Our task is to find the share of Rb replaced by Cs at which Rb2Se3 (Cmc2_1) has a mean nearest-neighbour distance of 2.8190 Å, within 0.0020 Å. Calculations with PBEsol, run in ABINIT, will answer it. We can carry out runs at 0, 25, 50, 75 and 100 % and at no other settings.

The search opens with a run at 75 %, which gives 2.8400 Å.

We are above the target, and one run cannot show the way. A second run, at 25 %, gives 2.8198 Å.

This meets the tolerance, and no further runs are needed.